For TaN (WC type) I looked for the share of Ta replaced by Nb that gives a shear modulus of 241 GPa, accepting a deviation of up to 1 GPa. The calculations were done with PBE in the unnamed code. I can run the calculation at 0, 33.3, 66.7 and 100 % and at no other setting.

Starting point: 33.3 %, with a result of 232 GPa. The result lies below the target. To see which way the value moves, I made a second run at 66.7 %. It comes out at 222 GPa.

A straight line through the last two runs reaches the target at about 3 %. The nearest available setting is 0 %, which gives 241 GPa. That meets the target within tolerance. I ended the search after three runs.

The complete run log, in order of execution, is as follows.

| share replaced (%) | shear modulus (GPa) |
|---|---|
| 33.3 | 232 |
| 66.7 | 222 |
| 0 | 241 |